This study searches among 11 crystals that contain tungsten for one with a maximum zone-centre phonon frequency without LO shift of 657.2 cm⁻¹, to within 30.0 cm⁻¹, calculating candidates one by one with PET-OMat-S in UPET 0.3.1. For each candidate, the mean nearest-neighbour distance has been computed before. The following table lists these values.

| candidate | structure | mean nearest-neighbour distance (Å) |
|---|---|---|
| Fe2WB4 | Immm | 1.94 |
| TiAlWMo | F-43m | 2.73 |
| Hf3WO8 | P2/m | 2.08 |
| WMo8 | I4/mmm | 2.74 |
| NiW3 | Fm-3m | 2.69 |
| Ti3VWC5 | R3m | 2.14 |
| In2FeCu4W | R-3m | 2.65 |
| WSi4C5 | R3m | 1.91 |
| WSi3O8 | C2/m | 1.82 |
| Nb2CrWN2 | P4mm | 2.13 |
| VWC2 | P3m1 | 1.98 |

Earlier results for crystals that contain tungsten show that those with a larger mean nearest-neighbour distance mostly have a lower maximum zone-centre phonon frequency without LO shift. This trend guides the choice of the next candidate.

The first calculation, for WMo8, yields a maximum zone-centre phonon frequency without LO shift of 255.0 cm⁻¹.

The value is below the target. The next candidate therefore has a smaller mean nearest-neighbour distance: Ti3VWC5, at 2.14 Å, gives 686.8 cm⁻¹.

That value is close enough to the target of 657.2 cm⁻¹, so this crystal is the one sought.